For BaMnO3 (P6_3/mmc), we look for the biaxial strain in the (10-10) plane that gives a density of 5.746 g/cm³ within 0.020 g/cm³. Each run is a calculation with PBEsol in VASP. Each run must use one of the following settings: -2, -1, 0, +1 and +2 %.

A first calculation is made at 0 %. The result is 5.904 g/cm³. Because the current value is too high and stretching a crystal usually lowers its density, the setting is moved accordingly. The run at +1 % gives 5.819 g/cm³.

The last two runs suggest, by a linear estimate, a setting of about +1.9 %. The closest one available is +2 %, and it yields 5.736 g/cm³. The result falls within the tolerance, and the search stops after three runs.